To find where the effective hole mass of ScGeBiTe4 (single layer) comes to 0.50 mₑ, within 0.01 mₑ, we vary the biaxial strain in its plane and calculate each setting with HSE06 in VASP. Each candidate setting must come from this list: 0, +0.5, +1 and +1.5 %.

We start at 0 % and obtain 0.39 mₑ. The search starts at an extreme setting, and the value there is too low. That leaves only one direction to go. Setting +1 % comes next and yields 0.46 mₑ. A linear estimate from the last two results points to about +1.57 %. We run the closest setting, +1.5 %, and get 0.50 mₑ. This result lies close enough to the target of 0.50 mₑ, and the search ends after three runs.